# Adjustment of biaxial strain in the (100) plane to a target Poisson's ratio in B2SbAs (P-4m2)

The target is a Poisson's ratio of 0.1277 for B2SbAs (P-4m2), with a tolerance of 0.0020. The biaxial strain in the (100) plane is varied between runs, each calculated with PBEsol in Quantum ESPRESSO. At settings other than 0, +1, +2 and +3 %, no runs could be done.

A first run is made at 0 %. It gives 0.1675. At the outermost setting the first result exceeds the target. The remaining candidates all lie on one side of it, so +1 % follows, with the result 0.1547. A straight line fitted through the two latest points meets the target near +3.1 %. The closest setting available, +3 %, yields 0.1272. This result is close enough to the target of 0.1277, so the search stops here, after three runs in total.

All runs of this section are collected in the following table in chronological order.

```
strain (%)  Poisson's ratio
0                    0.1675
1                    0.1547
3                    0.1272
```